Films with (110) faces screened for a target ionisation energy

The aim is to identify, among 10 films with (110) faces, one whose ionisation energy equals 6.385 eV within 0.070 eV. Each candidate is calculated separately in GPAW using PW91. The calculations start from structures that had already been relaxed at the PBE level.

The table below shows the band gap of each candidate, as obtained in earlier calculations.

```
candidate	crystal structure	film	band gap (eV)
Li2O(110)	antifluorite	4.9 Å	2.98
AgGaS2(110)	I-42d	4.1 Å	2.42
LiBO2(110)	I-42d	7.4 Å	5.40
GaN(110)	zinc blende	8.0 Å	1.46
ZnO(110)	zinc blende	11.5 Å	1.10
SiGeO4(110)	C222_1	5.1 Å	4.21
SiGe(110)	zinc blende	6.0 Å, H-capped	1.65
AlAs(110)	zinc blende	6.1 Å	0.36
In2SbP(110)	–	8 Å, Sb at the surface	0.62
InP(110)	–	8 Å, P at the surface	1.19
```

Previous results for films with (110) faces suggest that the ionisation energy is mostly higher when the band gap is larger, and the candidates are chosen accordingly.

1. The search begins with SiGeO4(110), for which the calculated ionisation energy is 8.482 eV.
2. With the value too high, GaN(110) is chosen next for its smaller band gap of 1.46 eV. The calculation returns 5.809 eV.
3. The straight line defined by the last two results meets the target at a band gap of approximately 2.05 eV. The next calculation is therefore for AgGaS2(110), whose band gap of 2.42 eV is the closest available, and it gives 6.349 eV.

With this result inside the tolerance, the crystal sought has been found after three runs.